**Search among crystals of space group Imma for a specified minimum direct gap**

This entry records the search for a crystal, among 10 crystals of space group Imma, with a minimum direct gap of 1.5 eV, within 0.2 eV. The minimum direct gap is calculated with PBE0@PBE in GPAW 26.7.0, one candidate at a time. The structural parameters on which these values rest were obtained in an earlier relaxation with PBE. The mean atomic mass of each candidate is already known and is listed below.

```
candidate,mean atomic mass (u)
SrPbO3,69
SrZrO3,45
Zr2SnN4,51
SrHfO3,63
Ge2SnN4,46
MgAl2O4,20
LaAlO3,43
HfSnS4,71
CaBi2O4,75
Hf2SnN4,76
```

The search is guided by earlier results for crystals of space group Imma: in these, a higher mean atomic mass is mostly accompanied by a smaller minimum direct gap.

For the first candidate, MgAl2O4, the calculation yields 7.1 eV.

Too high, so SrPbO3 is tried next, with a higher mean atomic mass of 69 u. Its result is 1.6 eV.

The result is within the tolerance, and the search ends with this crystal.